The search covers 12 crystals that contain tellurium and seeks a density of 4.8 g/cm³, within 0.2 g/cm³. Each step is one rev-vdW-DF2 calculation in VASP 6.6.1.

The mean atomic mass of each candidate is already known:

| candidate | mean atomic mass (u) |
|---|---|
| YGeSb3Te7 (P3m1) | 118.3 |
| PtMoTe4 (P-6m2) | 133.6 |
| Pt3MoTe3Se4S (Pm) | 117.7 |
| Sn4TeS7 (R3m) | 68.9 |
| SiSbTe2S (P1) | 87.4 |
| WTeSe (Imm2) | 130.1 |
| GaBi2SbTe6 (Cm) | 137.5 |
| GeBi2Sb2Te7 (P3m1) | 135.6 |
| SnTe (Cmc2_1) | 123.2 |
| TiMo3Te3S5 (P3m1) | 73.2 |
| FeCoTe2 (P-4m2) | 92.5 |
| Ti3WTe6Se2 (P3m1) | 104.2 |

The choice uses a trend from earlier results for crystals that contain tellurium: where the mean atomic mass is higher, the density is mostly higher.

For SnTe, the first candidate, the density is 6.4 g/cm³. To lower the result, the next crystal has a lower mean atomic mass: FeCoTe2, 92.5 u, giving 7.2 g/cm³. FeCoTe2 moved the result away from the target, against the rule of thumb. So mean atomic mass is not all that counts. The search continues. To lower the result, the next crystal has a lower mean atomic mass: Sn4TeS7, 68.9 u, giving 4.9 g/cm³. The search is over: this is the crystal sought. Total: three runs.